Our aim is to tune the strain along [0001] under uniaxial stress until the density of ScAlIn2O6 (R3) equals 5.848 g/cm³ within 0.005 g/cm³, with every step computed using PBEsol in Quantum ESPRESSO 7.5. The settings available for the runs are limited to -1, 0, +1 and +2 %.

The first run, at 0 %, gives 5.910 g/cm³. The result up to this point is too high. It is known that stretching a crystal usually lowers its density, so the setting has to be shifted accordingly, and with +2 % the calculation gives 5.846 g/cm³. This meets the target of 5.848 g/cm³ within the tolerance, and so the search is finished.